Calculations with optB88-vdW in SIESTA 5.4.2 tell us at which biaxial strain in the (0001) plane the volume per atom of AlBiSb2Te6 (R3m) equals 34.0 Å³ within 0.1 Å³. The available runs use 0, +0.8, +1.6 and +2.4 %, and nothing lies in between.

The search begins at +0.8 %, which gives 33.5 Å³.

At this point the value is too low. The next run uses +1.6 %, because stretching a crystal usually gives it more volume, and it gives 33.8 Å³.

A linear estimate from the last two runs puts the target near +2.13 %. We run the nearest available setting, +2.4 %, and obtain 34.0 Å³.

The search ends here, since the result matches 34.0 Å³ within the tolerance.